Of 12 crystals of space group P-6m2, the one whose maximum zone-centre phonon frequency without LO shift equals 1353.2 cm⁻¹ to within 40.0 cm⁻¹ is to be identified. Calculations are done singly, with LDA using the unnamed code. From previous calculations, the following values of the mean nearest-neighbour distance are known for the candidates.

| candidate | mean nearest-neighbour distance (Å) |
|---|---|
| Al3In | 2.8410 |
| Al3Ag | 2.7628 |
| SiCO4 | 1.4134 |
| Al3Hg | 2.8143 |
| Sc2CdSnO6 | 2.0251 |
| AlGaIn2O6 | 1.9436 |
| WMo2C3 | 2.1721 |
| B2PN | 1.6692 |
| Al3Cd | 2.8231 |
| Al2CdSnO6 | 1.9750 |
| AlB5As6 | 2.0133 |
| HfWN2 | 2.1749 |

Earlier results for crystals of space group P-6m2 show that those with a larger mean nearest-neighbour distance mostly have a lower maximum zone-centre phonon frequency without LO shift. This trend guides the choice of candidates here.

1. Starting with AlGaIn2O6, the result was 736.6 cm⁻¹.
2. Too low. Following the rule of thumb, SiCO4 was chosen next for its smaller mean nearest-neighbour distance of 1.4134 Å, and it gave 1362.8 cm⁻¹.

This identifies the crystal in question, and no further candidates were examined.